### Finding the strain along [001] under uniaxial stress that gives NaAgO (I4/mmm) the desired density

At which strain along [001] under uniaxial stress does the density of NaAgO (I4/mmm) come to 4.61 g/cm³, within 0.01 g/cm³? The question was answered with PBE calculations carried out in VASP. Runs are available at -2, -1, 0, +1 and +2 % and at no other settings, which means the setting in question can only be one of these.

Starting at 0 %, the calculation gives 4.55 g/cm³. It is known that stretching a crystal usually lowers its density. With the current value too low, this pointed the search toward -1 %, and the run there gave 4.58 g/cm³. A linear estimate from the last two results places the target near -2.0 %. The closest setting available is -2 %, where the value is 4.61 g/cm³. The result is within the tolerance of the target, which concludes the search.